For TiSe5 (Cmcm), which pressure gives a lattice parameter b of 13.212 Å within 0.020 Å? Calculations with rev-vdW-DF2 in VASP answer this. We can run at 0, 0.5, 1 and 1.5 GPa and at no other setting.

At 0 GPa, the first calculation gives 13.366 Å. Current result: too high. From physics, pressure usually shortens the lattice parameters. So the search moves to 0.5 GPa. Result: 13.214 Å. The run at 0.5 GPa gives 13.214 Å. This is within tolerance. Done in two runs.